The task is to find the pressure at which GaAlSb2 (P-4m2) has a lattice thermal conductivity at 300 K of 22.59 W/(m K), within 0.80 W/(m K), using PBEsol calculations in VASP 6.6.1. Not every setting is open to calculation. Runs can be carried out at 0, 2, 4 and 6 GPa only.

Starting at 0 GPa, the calculation gives 32.62 W/(m K). With the first run at a limit of the range and its value too high, the remaining candidates all lie on one side. Trying 2 GPa next gives 28.33 W/(m K). Drawing a straight line through the last two results points to roughly 4.7 GPa. The closest setting on offer, 4 GPa, yields 22.38 W/(m K). Close enough: the search is complete.